The aim is a volume per atom of 12.660 Å³ (tolerance 0.050 Å³) for HfSiC2 (R3m), to be reached by adjusting the biaxial strain in the (0001) plane. All runs are carried out with GPAW at the r2SCAN level. Calculations are available only at the settings -2.4, -1.2, 0, +1.2 and +2.4 %.

The search is begun at 0 %, where 13.165 Å³ is found. Because stretching a crystal usually gives it more volume, a value that is too high indicates on which side the search should continue. Accordingly, -1.2 % is tried next, and 12.930 Å³ is obtained. A straight line through the last two runs reaches the target at about -2.6 %. The nearest available setting, -2.4 %, gives 12.694 Å³. Agreement with the target within the tolerance is reached, and the search is closed, three runs having been made.

The following table lists every run mentioned in the preceding text, in the sequence in which the runs were made.

| strain (%) | volume per atom (Å³) |
|---|---|
| 0 | 13.165 |
| -1.2 | 12.930 |
| -2.4 | 12.694 |